**Finding a target effective hole mass among crystals of space group P3m1**

Calculations with PBEsol in Quantum ESPRESSO, one candidate at a time, should find which of 11 crystals of space group P3m1 has an effective hole mass of 0.84 mₑ within 0.03 mₑ. Earlier calculations give the band gap of each candidate, as the following table lists.

| candidate | band gap (eV) |
|---|---|
| MgCd7Se8 | 0.64 |
| CaZn2Cd3S6 | 1.36 |
| LaYTe3 | 0.60 |
| YAl4GaN6 | 2.48 |
| Zn2Pb2Te2SeS | 0.52 |
| Al2GaN3 | 2.93 |
| CsKGeF6 | 6.03 |
| ZrHfGeO6 | 2.17 |
| ScAlIn2As4 | 0.51 |
| ZnCd2Te2Se | 0.32 |
| YAgSe2 | 1.51 |

To choose among the candidates, the search uses what earlier results show for crystals of space group P3m1, namely that a larger band gap mostly comes with a larger effective hole mass.

We begin with CaZn2Cd3S6 and obtain 0.56 mₑ. The result lies below the target. We therefore turn to YAgSe2, whose band gap of 1.51 eV is larger, and obtain 0.40 mₑ. YAgSe2 does not follow the rule of thumb: its result lies further from the target, so more than the band gap matters. Since the value is too low, we choose YAl4GaN6, with a larger band gap of 2.48 eV. The calculation gives 0.85 mₑ. The crystal thus fulfils the condition, and the search ends after three runs.